Finding the biaxial strain in the (001) plane that gives Zr3HfO8 (I-42m) the wanted band gap

To find at which biaxial strain in the (001) plane the band gap of Zr3HfO8 (I-42m) comes to 4.31 eV, within 0.02 eV, we ran calculations with PW91 in GPAW. All calculations used structures that had been relaxed beforehand with PBE. Runs are possible at -3.6, -2.4, -1.2 and 0 % and at no other setting.

A first run at −2.4 % gives 4.34 eV. The result is too high. To see which way to move, a second run is made at 0 %, giving 4.15 eV. The results at −2.4 % and 0 % bracket the target. A run at −1.2 %, between them, gives 4.25 eV. The target of 4.31 eV falls between the results of neighbouring settings −2.4 % and −1.2 %. Neither of these is within the tolerance, and there is no setting in between, so the search stops here. The closer of the two is −2.4 %, with 4.34 eV. On a straight line between the two results, 4.31 eV would be reached at about −2.0 %.